The aim is to find the pressure at which Ba2ZrTaO6 (P4/mmm) has a density of 7.197 g/cm³, within 0.020 g/cm³. Method: CHGNet 0.3.0 in the chgnet package. The search is limited to 0, 2.5, 5 and 7.5 GPa, as runs at other settings are not possible.

Starting at 5 GPa gives 7.497 g/cm³.

So far the result is too high. Because pressure raises the density, the search moves to 2.5 GPa, which gives 7.347 g/cm³.

A linear estimate from the last two runs puts the target near 0.0 GPa. The closest setting, 0 GPa, gives 7.207 g/cm³.

That result is close enough to 7.197 g/cm³. The search stops after three runs.

The table below lists all runs in the order they were made.

```
pressure (GPa)  density (g/cm³)
5                         7.497
2.5                       7.347
0                         7.207
```